# Tuning the band gap of BaPbSO (R3m) by strain along [0001] under uniaxial stress

At which strain along [0001] under uniaxial stress does the band gap of BaPbSO (R3m) reach 2.007 eV, within 0.007 eV? This is answered here by calculations with PBE in Quantum ESPRESSO. For reference, the available settings are -2, -1, 0, +1 and +2 %, and no others.

The first run, at 0 %, gives 1.949 eV. Since the result is too low and the direction is not yet known, the next run is at +1 %. It yields 1.980 eV.

A linear estimate based on the two most recent runs points to about +1.9 %. Running at the nearest setting, +2 %, gives 2.009 eV. This falls within the tolerance, so the search is complete.